Selecting one of the crystals that contain ruthenium by its volume per atom

Aim: to find which of 12 crystals that contain ruthenium has a volume per atom of 14.240 Å³, within 0.100 Å³. The volume per atom is calculated with LDA in the unnamed code, one candidate at a time.

The candidates with their known mean atomic mass are as follows.

```
candidate   structure  mean atomic mass (u)
FeRuSe4          P2/m                    79
Ni2RuSi3        P-4m2                    50
NiPt2RuSi2       R-3m                   101
Y2Ru2O7         Fd-3m                    45
Co3RuSi8        Pm-3m                    42
Ba2TiRuO6      P4/mmm                    52
NiRuSi2          P2_1                    54
LuRu3C          Pm-3m                    98
Ru2W            P-3m1                   129
Co4PtRuSi6      I-42m                    58
BaRu2PbO6        Imm2                    64
BaSrRu2O6        Imm2                    52
```

Within crystals that contain ruthenium, the mean atomic mass and the volume per atom have so far tended to rise together, those with a higher mean atomic mass mostly having a larger volume per atom. This informs the selection.

The search starts with NiRuSi2, which gives 11.713 Å³. This is too low, so a crystal with a higher mean atomic mass is taken next: NiPt2RuSi2, with 101 u. It gives 14.295 Å³. The result matches the target of 14.240 Å³, so this crystal is the one looked for, found after two runs.